At what pressure does the melting point of AlIr (CsCl type) reach 2755.4 K, within 10.0 K? Calculations with r2SCAN in VASP 6.6.1 answer this. Melting points come from a machine-learned potential, with a correction to r2SCAN. Calculations can be done for 0, 1.5, 3 and 6 GPa and for no other setting.

The first run, at 0 GPa, gives 2663.7 K. The result is too low, and the first run sat at the edge of the range. So only one direction is left. Running 3 GPa gives 2785.2 K. The target is crossed somewhere between 0 GPa and 3 GPa. A run at 1.5 GPa gives 2737.5 K. The search ends without a match. The target, 2755.4 K, lies between the results for 1.5 GPa and 3 GPa, and both miss the tolerance. Closest: 1.5 GPa, giving 2737.5 K. Linear interpolation puts the target near 2.1 GPa.